Here we search for the biaxial strain in the (001) plane that gives TaWSiC (C2/m) a density of 13.33 g/cm³, to within 0.03 g/cm³. The calculations are done with SCAN, using VASP. To answer this, we work with a short list of settings: -1.2, 0, +1.2 and +2.4 %. No other settings can be used for the runs.

To start, we run the calculation at 0 %. It gives 13.11 g/cm³.

At this point the result is too low. Here a basic fact helps us: stretching a crystal usually lowers its density. Following it, we choose -1.2 % for the next run and obtain 13.32 g/cm³. This is within the tolerance, so we stop. In total the search needed two runs.